Searching aluminium-doped crystals for a target substitution energy

The target is a substitution energy of -2.79 eV, within 0.20 eV, and the candidates are 14 aluminium-doped crystals. Calculations with PBEsol in VASP are run for one candidate after another. Previous calculations have determined the change in volume per atom of each candidate. These values are collected in the table below.

| candidate | crystal structure | defect | change in volume (%) |
|---|---|---|---|
| Cd3Hg3SeS5 | P3m1 | Al-doped, cell of 36 atoms | -0.78 |
| HfNi2Si2 | I4/mmm | Al-doped, cell of 25 atoms | 1.38 |
| Cr2CuSe4 | spinel | Al-doped, cell of 28 atoms | 2.17 |
| ZnCdSiO4 | I2_12_12_1 | Al-doped, cell of 28 atoms | 0.96 |
| PdPtGe | P-62m | Al-doped, cell of 27 atoms | -0.21 |
| C | diamond | Al-doped, cell of 32 atoms | 5.66 |
| Cd3HgSe4 | P3m1 | Al-doped, cell of 32 atoms | -0.27 |
| In3TlN4 | P3m1 | Al-doped, cell of 32 atoms | -2.29 |
| ScGa2InO6 | P-3m1 | Al-doped, cell of 30 atoms | -0.96 |
| Mg3CdO4 | P-4m2 | Al-doped, cell of 32 atoms | -0.46 |
| Zn3P2S8 | P-4n2 | Al-doped, cell of 26 atoms | -0.43 |
| TaW3Si8 | Cmmm | Al-doped, cell of 36 atoms | 0.48 |
| MgO | wurtzite | Al-doped, cell of 36 atoms | 0.56 |
| ZnO | zinc blende | Al-doped, cell of 32 atoms | -0.17 |

Among aluminium-doped crystals, a larger change in volume per atom has mostly gone with a higher substitution energy in earlier results. This trend guides the choice of candidates.

The first candidate is Al-doped C, with a calculated substitution energy of 7.01 eV. Because the value is too high, the search turns to Al-doped ScGa2InO6, which has a smaller change in volume per atom (-0.96 %). The calculation gives -2.82 eV. This value matches -2.79 eV within the tolerance, so this crystal is the one that was looked for.